Screening aluminium-doped crystals that contain germanium for a target maximum gap near the Fermi level

The question here is which of 14 aluminium-doped crystals that contain germanium has a maximum gap near the Fermi level of 0.75 eV, to within 0.09 eV. I calculated the maximum gap near the Fermi level of the candidates one after another with r2SCAN, using VASP.

The following table gives the previously calculated distance to the site's neighbours for each candidate.

```
candidate   crystal structure                      defect  mean distance to neighbours (Å)
HfGe5N8                   I-4  Al-doped, cell of 28 atoms                             1.91
Si4Ge                      Cm  Al-doped, cell of 30 atoms                             2.44
Mg2Ge            antifluorite  Al-doped, cell of 48 atoms                             2.66
Si5Ge                  Cmc2_1  Al-doped, cell of 36 atoms                             2.46
Li2GePbS4               I-42m  Al-doped, cell of 32 atoms                             2.24
Zr3Ge3N8                   C2  Al-doped, cell of 28 atoms                             1.95
SiGe3O8                   R-3  Al-doped, cell of 24 atoms                             1.94
SiGeSn2O8                Cmmm  Al-doped, cell of 24 atoms                             1.93
ZnGeAs2                 I-42d  Al-doped, cell of 32 atoms                             2.47
Si5Ge6Sn                   Pm  Al-doped, cell of 24 atoms                             2.45
Ru4Si3Ge                   R3  Al-doped, cell of 32 atoms                             2.72
Si2Ge3SnN8                 Pm  Al-doped, cell of 28 atoms                             1.82
HfGeSn2O8                Immm  Al-doped, cell of 24 atoms                             1.96
SiGe7                     R3m  Al-doped, cell of 32 atoms                             2.44
```

The choice of candidates was guided by earlier results for aluminium-doped crystals that contain germanium, in which a larger distance to the site's neighbours was mostly accompanied by a smaller maximum gap near the Fermi level.

The search opened with Al-doped ZnGeAs2, which yielded 0.53 eV.

Since the result is below the target, the next candidate was Al-doped Si4Ge, with a smaller distance to the site's neighbours of 2.44 Å. This gave 0.77 eV.

The crystal thus meets the criterion, and the search was complete after two runs.